Tuning the band gap of LiCl (rock salt) by thickness of a film with (001) faces

The aim is to determine at which thickness of a film with (001) faces the band gap of LiCl (rock salt) reaches 5.95 eV, within 0.01 eV. This is addressed with calculations at the PBEsol level in Quantum ESPRESSO. Calculations are available only at 7.7, 10.2, 12.8 and 15.4 Å.

Starting at 12.8 Å, the calculation gives 5.93 eV. Since the result falls short of the target and the direction of the dependence is not yet known, a further run follows at 15.4 Å. The result there is 5.95 eV. The value is thus close enough to the target of 5.95 eV, and the search concludes.